At which pressure does the mean nearest-neighbour distance of Na3Sb (P6_3/mmc) reach 2.93 Å? A deviation of 0.01 Å is allowed. The runs use PBE+D3(BJ) in SIESTA. The settings at which a calculation may be performed are restricted to 0, 2, 4, 6 and 8 GPa.

The first result is 3.07 Å. It comes from the run at 0 GPa. So far the result was too high. It is known that pressure usually brings the atoms closer together. That pointed to 4 GPa as the next setting. The run gave 2.92 Å. This is within the tolerance. The search ends here.